Candidates among films with (010) faces for a set ionisation energy

The search covers 10 films with (010) faces. The goal is an ionisation energy within 0.060 eV of 6.492 eV, computed with HSE06@PBE in GPAW for one candidate after another. Structure relaxation had been done beforehand with PBE.

The band gap of every candidate is known from earlier calculations and listed below.

| candidate | crystal structure | film | band gap (eV) |
|---|---|---|---|
| BeCd2Se2S(010) | Imm2 | 6.1 Å | 2.17 |
| Pb3TeSeS(010) | Imm2 | 9.5 Å | 1.20 |
| GeSnN2(010) | Ima2 | 7.8 Å | 1.91 |
| Ge5Te4S(010) | Cm | 6.2 Å | 1.08 |
| Zn4TeSeS2(010) | Cm | 8.1 Å | 2.96 |
| MgBe3O4(010) | Cm | 5.7 Å | 5.74 |
| Ga2Se3(010) | Cc | 12.0 Å | 2.11 |
| AlGaInP3(010) | Imm2 | 6.0 Å | 1.12 |
| ZnCd3Te2Se2(010) | Cm | 8.9 Å | 2.09 |
| GaAl3N4(010) | Cm | 4.7 Å | 2.97 |

Earlier results for films with (010) faces show that those with a larger band gap mostly have a higher ionisation energy. This guides the choice.

The first calculation, for GeSnN2(010), gives an ionisation energy of 5.022 eV.

Since the value falls short of the target, we pick MgBe3O4(010), with a larger band gap of 5.74 eV. Its result is 7.430 eV.

The result lies above the target. A crystal with a smaller band gap comes next, GaAl3N4(010) (2.97 eV), and gives 6.283 eV.

No untried candidate has a band gap between 2.97 eV and 5.74 eV, which is where the results and the search rule place the wanted crystal. The search therefore stops here. Of all results, the one for GaAl3N4(010) came closest, with 6.283 eV.